## Looking for the right ionisation energy among films with (100) faces that contain oxygen

Which of 14 films with (100) faces that contain oxygen has an ionisation energy of 5.88 eV, within 0.10 eV? Calculations with PBEsol in VASP, one candidate at a time, can find out.

As a starting point, here is the band gap of each candidate from earlier calculations.

```
candidate,crystal structure,film,band gap (eV)
ZrSeO(100),P4/nmm,3.6 Å,1.3
TiSiO4(100),Cmmm,12.5 Å,1.2
SiO2(100),rutile,8.4 Å,4.7
Al2O3(100),C2/m,17.2 Å,4.3
NbAlO4(100),P2_1,4.9 Å,3.0
La2Zn2SbAsO2(100),–,"8 Å, As at the surface",0.7
La3Ga3Se2O7(100),–,"8 Å, Se at the surface",1.1
Mg2SiSnO6(100),–,"10 Å, Sn at the surface",2.3
CaLi2SiO4(100),I-42m,7.5 Å,3.7
LaCuSO(100),P4/nmm,3.9 Å,1.3
K2Zn6O7(100),P4_2/mnm,10.8 Å,1.1
ZrO2(100),Pca2_1,7.9 Å,3.6
HfTiO4(100),C2/m,10.1 Å,2.3
HfO2(100),Pca2_1,10.4 Å,4.1
```

Guided by earlier results for films with (100) faces that contain oxygen, the search relies on the finding that those with a larger band gap mostly show a higher ionisation energy.

To begin, TiSiO4(100) is calculated. Its ionisation energy is 7.59 eV. Too high, then. Next is La2Zn2SbAsO2(100), whose band gap of 0.7 eV is smaller, and it yields 2.91 eV. To bring the value up, a crystal with a larger band gap is chosen: La3Ga3Se2O7(100), at 1.1 eV. It gives 5.88 eV. Finally, La3Ga3Se2O7(100) hits the mark with 5.88 eV, and no further runs are needed.